## A target longitudinal speed of sound among crystals of three elements

Which of 14 crystals of three elements has a longitudinal speed of sound of 3.645 km/s, within 0.200 km/s? The longitudinal speed of sound is calculated for one candidate at a time with PBEsol in Quantum ESPRESSO. The table below lists the mean nearest-neighbour distance of each candidate, as known from earlier calculations.

| candidate | mean nearest-neighbour distance (Å) |
|---|---|
| YCo2Si2 (I4/mmm) | 2.3921 |
| Al4AsP3 (P3m1) | 2.3815 |
| FeNiPt2 (P4/mmm) | 2.6320 |
| Hg3PbF8 (Pm-3m) | 2.4248 |
| ZrVC2 (P4/mmm) | 2.1881 |
| GaInN2 (Cm) | 1.9951 |
| TiNb2C3 (Immm) | 2.1846 |
| YAlO3 (cubic perovskite) | 1.9919 |
| Na2ICl (P4/mmm) | 3.0303 |
| SrCa3Te4 (Pm-3m) | 3.1902 |
| KAg3Br4 (Pm-3m) | 2.9288 |
| YInS2 (R3m) | 2.8102 |
| SrMnO3 (cubic perovskite) | 2.0504 |
| In2AsN (P-4m2) | 2.3254 |

Among crystals of three elements, a larger mean nearest-neighbour distance has in earlier results mostly gone together with a lower longitudinal speed of sound. The search draws on this tendency.

We begin with In2AsN, which gives 4.327 km/s. The result exceeds the target. We therefore turn to Hg3PbF8, whose mean nearest-neighbour distance of 2.4248 Å is larger. Its value is 3.536 km/s. This lies within the tolerance. This crystal is the one that was sought.